This section determines the pressure required for Sc2Al3B3N8 (Pm) to reach a lattice parameter b of 2.9829 Å within 0.0020 Å. All runs were performed in VASP at the r2SCAN level. Calculations are available only at 0, 2, 4 and 8 GPa.

The search was started at 0 GPa, where a value of 3.0069 Å was obtained. As the result is too high and pressure usually shortens the lattice parameters, the search was moved accordingly. With 2 GPa, 2.9941 Å was obtained.

From a straight line through the last two points, the target is expected at approximately 3.8 GPa, so the nearest available setting, 4 GPa, was used next, giving 2.9817 Å. With this result inside the tolerance, the search was concluded after three runs.